This search looks for the biaxial strain in the (10-10) plane that gives BaTiSi3O9 (P-6c2) a minimum direct gap of 3.36 eV, within 0.01 eV. Each run is a calculation with PBEsol in GPAW 26.7.0. The calculations could be run only at -1, -0.5, 0, +0.5 and +1 %.

At +0.5 %, the first calculation yields 3.28 eV. That is too low. A single run does not show which way to go, so a second run follows at -0.5 %. It gives 3.34 eV. A linear estimate from the last two runs puts the target near -0.83 %. We run at -1 %, the nearest setting. The result is 3.36 eV. That is within the tolerance, so the search ends here.